At which share of Al replaced by In does the transverse speed of sound of ScAl3 (Cu3Au type) reach 2.42 km/s, within 0.10 km/s? We answer this with calculations using PET-OMAD-S in UPET 0.3.1. For this question, the set of allowed settings is fixed: 0, 33.3, 66.7, 83.3 and 100 %.

We start at 83.3 %. The result is 2.10 km/s. Too low. A single run does not say which way to change the setting, so the next run is at 33.3 %. It gives 3.14 km/s. A straight line through the last two runs reaches the target at about 68 %. The nearest available setting is 66.7 %, and it gives 2.39 km/s. The value is close enough to the target of 2.42 km/s, so no further run is needed.